Among 12 crystals of four elements, the aim is to find a crystal with a minimum optical phonon frequency of 86.94 cm⁻¹, within 3.00 cm⁻¹. The calculations use PET-OMat-S in UPET 0.3.1 and treat one candidate at a time. Earlier calculations provide the bulk modulus for every candidate, as listed in the table.

\begin{tabular}{lr}
\hline
candidate & bulk modulus (GPa) \\
\hline
Ti2RuC2N (P-3m1) & 271.8 \\
Co2Ni2SiGe (Pm) & 191.4 \\
MnFe2CoNi8 (P4mm) & 171.4 \\
KMnRuAs2 (I-4m2) & 39.8 \\
HfV2WN2 (P4mm) & 249.4 \\
AlIn2AsP2 (I-4m2) & 62.0 \\
Ba2FeNiO6 (P4/mmm) & 103.5 \\
Mg2HgTe2Se (I-4m2) & 36.9 \\
Sc3Al3Ga2Pt (P-62m) & 97.3 \\
LaScAl2N4 (R-3m) & 172.7 \\
MgZn2Se2S (Cmc2\_1) & 55.6 \\
ScBBi2O6 (R3) & 68.2 \\
\hline
\end{tabular}

For crystals of four elements, earlier results indicate that the bulk modulus and the minimum optical phonon frequency tend to rise together: a higher bulk modulus mostly means a higher minimum optical phonon frequency. The choice of candidates follows this.

Starting with AlIn2AsP2, the calculation gives 56.46 cm⁻¹. With the value too low, a candidate with a higher bulk modulus follows. MnFe2CoNi8, whose bulk modulus is 171.4 GPa, gives 111.80 cm⁻¹. According to a straight line through the last two results, a bulk modulus of about 122.3 GPa should meet the target. The closest of the remaining crystals is Ba2FeNiO6, with 103.5 GPa, which gives 95.54 cm⁻¹. A straight line through the last two results puts the target at a bulk modulus of about 67.6 GPa. Of the candidates left, ScBBi2O6 comes nearest (68.2 GPa), and it gives 86.71 cm⁻¹. The search ends here, as this crystal is the one that was looked for.